A search over the pressure for a wanted density of LuTi2BiO6 (P4/mmm)

The question here is which pressure gives LuTi2BiO6 (P4/mmm) a density of 8.28 g/cm³, to within 0.01 g/cm³. Calculations with r2SCAN, run in the unnamed code, are used to answer it. We can perform runs at 0, 2, 4 and 6 GPa, but at no other settings.

At 0 GPa, the starting point, the calculation gives 8.04 g/cm³. So far the result is too low. It is known that pressure raises the density. The search therefore continues with 2 GPa, and the calculation returns 8.13 g/cm³.

A straight line through the last two runs reaches the target at about 5.3 GPa. The nearest available setting is 6 GPa, which gives 8.29 g/cm³. This value satisfies the tolerance, so the protocol stops at this point.